This brief searches 11 crystals of space group I4/mmm for a formation energy of −1.13 eV/atom within 0.05 eV/atom. Candidates are calculated one by one with PBEsol in Quantum ESPRESSO. Known values of mean atomic mass for all candidates are as follows.

```
candidate  mean atomic mass (u)
Nb7W                      104.3
Mg4CdO5                    29.0
K2NiO2                     33.8
HfGa2Co2                   87.2
SrCu2Ge2                   72.0
AlMo2                      73.0
Hf3TiH8                    49.3
HgSn4S5                    83.6
Co4Ir                      85.6
Hf2Mo3N5                   71.5
KFe2P2                     42.5
```

For crystals of space group I4/mmm, earlier data link a higher mean atomic mass to a higher formation energy in most cases, and this steers the selection.

1. A first calculation, for Co4Ir, gives 0.07 eV/atom.
2. Too high, so the search moves to a lower mean atomic mass and takes KFe2P2, with 42.5 u. The result is −0.57 eV/atom.
3. The last result is too high, so a crystal with a lower mean atomic mass comes next: Mg4CdO5, at 29.0 u. It gives −2.36 eV/atom.
4. Drawing a straight line through the last two points gives a mean atomic mass of roughly 38.3 u. Nearest among the rest is K2NiO2 (33.8 u), yielding −1.15 eV/atom.

The result is close enough to the target, and the search among crystals stops here.